**Selection by volume per atom among crystals of space group R-3m**

The search concerns which of 10 crystals of space group R-3m has a volume per atom of 26.19 Å³ to within 0.60 Å³. Candidates are evaluated one by one using optB88-vdW in SIESTA.

The candidates are listed below together with their known mean atomic masses.

```
candidate  mean atomic mass (u)
Cd2SeS                     84.0
HgCl2                      90.5
BaI2                      130.4
GePbCl4                    70.3
TiMo                       71.9
Sc4Te5Se                   89.7
ScGaN2                     35.7
Zr2Hf2PC3                  75.8
Sr2NCl                     56.2
Sn2SeS                     87.1
```

Candidates are selected on the basis that, for crystals of space group R-3m, earlier results mostly link a higher mean atomic mass with a larger volume per atom. ScGaN2 is calculated first and gives 10.70 Å³. The result lies below the target, and the next candidate is therefore TiMo, whose mean atomic mass is higher at 71.9 u. A value of 16.27 Å³ is obtained. As the result is too low, HgCl2 is calculated next, its mean atomic mass of 90.5 u being higher. It yields 26.38 Å³. The search ends with HgCl2, whose value of 26.38 Å³ lies within the tolerance. Three runs were performed in total.